This search asks which pressure gives W3MoS8 (P-6m2) a minimum direct gap of 1.681 eV, to within 0.009 eV. Each step is a PBE calculation in PySCF. Before these calculations, PBE+D3(BJ) relaxes the crystal structures. Each candidate setting must come from this list: 0, 2, 4 and 8 GPa.

We start at 0 GPa and obtain 1.503 eV. The search starts at an extreme setting, and the value there is too low. That leaves only one direction to go. Setting 2 GPa comes next and yields 1.550 eV.

A linear estimate places the target around 7.6 GPa. We take the nearest setting, 8 GPa, and obtain 1.678 eV. This one is within the tolerance, and the search finishes.